Finding the share of Se replaced by S that sets the volume per atom of Zn4HgTe2Se3 (R3m)

We seek the share of Se replaced by S that brings the volume per atom of Zn4HgTe2Se3 (R3m) to 23.502 Å³. The tolerance is 0.100 Å³. Calculations use PET-OMAD-S in UPET 0.3.1. Calculations are available only at 0, 33.3, 66.7, 83.3 and 100 %.

At 33.3 %, the result is 24.963 Å³. The value lies above the target. A second run, at 0 %, gives 25.684 Å³ and shows the direction.

Wrong direction. The next setting, 66.7 %, lies on the other side and gives 24.240 Å³. The last step went the right way but not far enough. The next run, at 100 %, gives 23.511 Å³. It matches the target of 23.502 Å³ within the tolerance. No further runs are needed.